We run VASP with PBEsol on CdSe (zinc blende) and change the biaxial strain in the (110) plane until the minimum direct gap lands on 0.470 eV, within 0.010 eV. We can only run calculations at 0, +0.8, +1.6 and +2.4 %, so those are the settings we have to work with.

We begin with +1.6 %, which gives 0.350 eV. That lands below the target. To see which way to go, we run a second time at 0 % and get 0.475 eV. That is within the tolerance, so we stop here after two runs. If we interpolate between the runs, we hit exactly 0.470 eV at about +0.064 %.